# Tuning the band gap of KZnAs (P6_3/mmc) by varying the strain along [0001] under uniaxial stress

The task is to find the strain along [0001] under uniaxial stress at which KZnAs (P6_3/mmc) has a band gap of 0.38 eV, within 0.01 eV. The calculations are carried out with PW91 in FLEUR MaX-R8.1. Each crystal structure was first relaxed with PBEsol, and the calculations were then performed on the relaxed structures. Calculations are possible at 0, +1.2, +2.4 and +3.6 %, but not at any setting in between.

At +1.2 %, the first calculation gives 0.42 eV. That value is too high, but a single run does not show in which direction to move. A second run at 0 % gives 0.44 eV. From a straight line through the two most recent points, the target lies near +3.6 %. At +3.6 %, the nearest available setting, the result is 0.34 eV. A straight line through the last two runs reaches the target at about +2.2 %. The nearest available setting is +2.4 %, which gives 0.38 eV. This result is close enough to the target, so no further runs are needed.